At which biaxial strain in the (0001) plane does the mean nearest-neighbour distance of Co7Mo6 (R-3m) reach 2.4835 Å, to within 0.0001 Å? Calculations with SevenNet-l3i5 in SevenNet answer this. The available settings are -0.8, 0, +0.8 and +1.6 %, and no others.

The search begins at 0 %, which gives 2.4778 Å. The value so far is too low. Since stretching a crystal usually moves its atoms apart, the next setting is +1.6 %, on the side this points to. It gives 2.4839 Å.

The target lies between the results at 0 % and +1.6 %, so the next run is at +0.8 %. It gives 2.4833 Å. Closest result: +0.8 %, at 2.4833 Å. It is still outside the tolerance. The target of 2.4835 Å falls between the results for the neighbouring settings +0.8 % and +1.6 %, and a straight line between them reaches it at about +1.07 %. No setting fits.

Summary of every run, earliest first.

| strain (%) | mean nearest-neighbour distance (Å) |
|---|---|
| 0 | 2.4778 |
| 1.6 | 2.4839 |
| 0.8 | 2.4833 |